Finding the biaxial strain in the (001) plane at which IrWO5 (Amm2) attains a chosen mean nearest-neighbour distance

This section concerns the biaxial strain in the (001) plane needed for the mean nearest-neighbour distance of IrWO5 (Amm2) to reach 1.8836 Å, within a tolerance of 0.0020 Å. I ran r2SCAN calculations in VASP 6.6.1 at successive settings. Calculations can be carried out only at the following settings: -1.6, -0.8, 0, +0.8 and +1.6 %.

My first run used 0 % and gave a value of 1.8935 Å. The value obtained so far was too high. Since stretching a crystal usually moves its atoms apart, I chose -1.6 % as the next setting, which gave 1.8739 Å. From a linear estimate through the last two points, the target should lie at roughly -0.81 %. I chose -0.8 % as the nearest available setting, which gave 1.8837 Å. This lies within the tolerance around the target of 1.8836 Å, so I ended the search after three runs.

The runs discussed so far are summarised below, in the order in which I made them.

| strain (%) | mean nearest-neighbour distance (Å) |
|---|---|
| 0 | 1.8935 |
| -1.6 | 1.8739 |
| -0.8 | 1.8837 |